### Target mean nearest-neighbour distance for SiGe (zinc blende): search over share of Ge replaced by C

For SiGe (zinc blende), the share of Ge replaced by C giving a mean nearest-neighbour distance of 2.415 Å within 0.030 Å is located by calculations with PBE in VASP. Calculations are available only at the following settings: 0, 25, 50, 75 and 100 %.

At 75 %, the first run yields 2.005 Å.

Too low so far. The direction cannot be inferred from a single run, so the next run is at 50 %, with a result of 2.084 Å.

The direction was correct but the step too small. Continuing to 25 % gives 2.164 Å.

The last change moved toward the target but fell short, so the next run is at 0 %, further in the same direction. It gives 2.424 Å.

This is within the tolerance, and the search was stopped after four runs.